Among 10 crystals that contain indium, one with a density of states near the Fermi level of 0.34 states/eV per atom, within 0.01 states/eV per atom, was sought. Each candidate was calculated in turn with rev-vdW-DF2 in Quantum ESPRESSO.

The table below gives the known mean atomic mass of each candidate.

| candidate | mean atomic mass (u) |
|---|---|
| InPbS (R-3m) | 118.03 |
| InBSbN (Pmm2) | 65.35 |
| InGe2BiTe5 (R3m) | 123.01 |
| AlInB2N4 (P3m1) | 27.43 |
| InCuBi (I4mm) | 129.12 |
| Ga2In2SbN3 (P3m1) | 66.61 |
| InAuAsCl (P3m1) | 105.54 |
| GaInPI (P4mm) | 85.60 |
| InBSbAs (R3m) | 80.58 |
| InCuSi (I4mm) | 68.82 |

Among crystals that contain indium, a higher mean atomic mass mostly went with a higher density of states near the Fermi level in earlier results, and the search made use of this. InCuBi was taken as the first candidate. Its density of states near the Fermi level was 0.42 states/eV per atom. Being too high, this pointed to a crystal with a lower mean atomic mass. The choice was InAuAsCl, with 105.54 u, and it gave 0.47 states/eV per atom. Contrary to the rule of thumb, InAuAsCl took the value further from the target. The mean atomic mass alone did not decide the outcome, and the search went on. Being too high, this pointed to a crystal with a lower mean atomic mass. The choice was GaInPI, with 85.60 u, and it gave 0.45 states/eV per atom. This was too high, so a crystal with a lower mean atomic mass came next: InBSbN, with a mean atomic mass of 65.35 u. It gave 0.34 states/eV per atom. The search ended here, since this crystal was the one being looked for.